**A search of crystals of four elements for a specified effective hole mass**

Using SCAN in VASP, the effective hole mass is calculated for one candidate after another, in order to find which of 10 crystals of four elements reaches 1.030 mₑ within 0.030 mₑ. Before these calculations, the structures were relaxed with PBE+D3(BJ). The minimum direct gap of each candidate is known from earlier calculations and is listed below.

| candidate | structure | minimum direct gap (eV) |
|---|---|---|
| ScSbTe2Se | P2_1/m | 0.89 |
| Ga4Te2SeS | P3m1 | 0.45 |
| VReTeS3 | Pmn2_1 | 0.81 |
| Al4Te2SeS | P3m1 | 1.72 |
| In4Te2SeS | Pm | 0.52 |
| Pt2SnSe3S3 | Cm | 1.07 |
| Zr2BrN2Cl | R3m | 2.41 |
| WMoSe2S2 | P-6m2 | 1.18 |
| Ga4Te2SeS | Pm | 0.83 |
| MgAl2Se2S2 | R-3m | 2.96 |

Since earlier results for crystals of four elements show that a larger minimum direct gap mostly accompanies a larger effective hole mass, this relation serves as a guide in choosing among the candidates. The first crystal calculated is Ga4Te2SeS (P3m1), with a result of 0.222 mₑ. To raise the result, the search moves to a larger minimum direct gap: Al4Te2SeS, with 1.72 eV, gives 0.348 mₑ. The result lies below the target. The next choice is therefore MgAl2Se2S2, whose minimum direct gap of 2.96 eV is larger. Its result is 1.031 mₑ. The search is thus complete: this crystal meets the requirement within the tolerance.